Target: a mean nearest-neighbour distance of 2.6395 Å for CdHgTeS (P3m1), to within 0.0005 Å. Variable: biaxial strain in the (11-20) plane. Calculations: PET-MAD-S 1.6, UPET. Calculations are available only at 0, +0.5, +1 and +1.5 %.

The search begins at 0 % with a result of 2.6365 Å. It is known that stretching a crystal usually moves its atoms apart. As the value so far is too low, the search continued with +1 %. The result was 2.6428 Å. A straight line through the last two results puts the target near +0.48 %. At +0.5 %, the nearest setting available, the value is 2.6396 Å. This is within the tolerance of the target, and the search ends.